### Strain along [010] under uniaxial stress as a control on the density of ScNbPb2O6 (Pmm2)

Calculations with LDA in SIESTA 5.4.2 serve to locate the strain along [010] under uniaxial stress at which ScNbPb2O6 (Pmm2) reaches a density of 8.092 g/cm³, within 0.005 g/cm³. The available settings were limited to -1.6, -0.8, 0, +0.8 and +1.6 %.

A first run is made at 0 % and gives 8.152 g/cm³. It is known that stretching a crystal usually lowers its density. With the current value too high, this points to +0.8 %, and the result there is 8.123 g/cm³. The last two runs, joined by a straight line, point to about +1.66 %. The run is made at +1.6 %, the nearest available setting, with a result of 8.093 g/cm³. This is within the tolerance, and the search ends after three runs.